The question here is what biaxial strain in the (11-20) plane brings the density of Ge3Sn3N8 (R-3m) to 6.94 g/cm³, to within 0.02 g/cm³. Calculations with PBEsol in VASP answer it. The runs are limited to the following settings: -2, -1, 0, +1 and +2 %.

At 0 % the result is 7.04 g/cm³. Stretching a crystal usually lowers its density. Given that the value is too high, +2 % is the sensible next setting, and it gives 6.83 g/cm³. A straight line through the last two runs reaches the target at about +1.0 %. The nearest available setting is +1 %, which gives 6.93 g/cm³. Good enough. The search ends here, after three runs in total.